Target lattice parameter a of PbF2 (fluorite): scan over pressure

At which pressure does the lattice parameter a of PbF2 (fluorite) come to 5.6986 Å, within 0.0200 Å? Runs with PBE in SIESTA were made to find out. No runs were possible between or beyond the listed settings, which were 0, 5, 10, 15 and 20 GPa.

The search began at 0 GPa, which gave 5.9603 Å. The result up to this point was too high, and pressure usually shortens the lattice parameters. The search therefore went on with 10 GPa, which gave 5.7623 Å. The last two runs, joined by a straight line, met the target near 13.2 GPa. The next run used 15 GPa, as near as was available, and gave 5.6892 Å. The result fell within the tolerance, and no further runs were needed.